The aim is to find, among 13 crystals of space group Imm2 that contain oxygen, one with a density of 8.71 g/cm³ within 0.20 g/cm³. Candidates are calculated one after the other with r2SCAN in VASP 6.6.1. The mean atomic mass of each candidate is already known and is listed below.

| candidate | mean atomic mass (u) |
|---|---|
| SrCaHf2O6 | 58.1 |
| Mg2SiH2O5 | 15.9 |
| Sr2CdWO6 | 56.7 |
| ZrHfTiO6 | 46.0 |
| SrCaRu2O6 | 42.6 |
| Si2SnCO8 | 26.2 |
| Cd2SiH2O5 | 33.5 |
| SrCaNb2O6 | 41.0 |
| NbIrRu2O8 | 51.3 |
| HfTa2NbO8 | 63.4 |
| SiCO4 | 17.3 |
| TiSiO4 | 23.3 |
| SrCaTa2O6 | 58.6 |

Among crystals of space group Imm2 that contain oxygen, a higher mean atomic mass has mostly gone with a higher density in earlier results, and the search uses this as a guide.

The search begins with Cd2SiH2O5. Its density is 3.96 g/cm³.

This lies below the target. With its higher mean atomic mass of 63.4 u, HfTa2NbO8 is calculated next and gives 8.80 g/cm³.

This result lies within the tolerance, so this crystal is the one looked for.